This search looks for the strain along [010] under uniaxial stress that brings the transverse strain of SiGe (Pm) to -0.444 %. A deviation of up to 0.040 % is accepted. All runs use GFN1-xTB in tblite 0.8.0. Runs were possible only at the settings -1.6, -0.8, +0.8 and +1.6 %.

A first calculation at -0.8 % returns 0.204 %. The value obtained so far is too high. Since a crystal that is stretched in one direction usually shrinks across it, the search moves to +1.6 %. This run gives -0.447 %. The result falls within the tolerance. In total, the search took two runs.